The objective was a volume per atom of 11.41 Å³ (tolerance 0.03 Å³) for AlNi (CsCl type), adjusted through the biaxial strain in the (110) plane. Runs were done in VASP 6.6.1 with MS2. Runs were possible only at -3, -2, -1 and 0 %.

At -2 %, the initial run yielded 11.34 Å³. Because stretching a crystal usually gives it more volume, and because the value so far was too low, the search continued with 0 %. This run gave 11.68 Å³. With the target between the values at -2 % and 0 %, -1 % was chosen next, giving 11.51 Å³. The search ended without a match. -2 % and -1 % were adjacent settings whose results bracketed 11.41 Å³, yet both fell outside the tolerance. -2 % came closest at 11.34 Å³, and a straight line between the two results reached the target at roughly -1.6 %.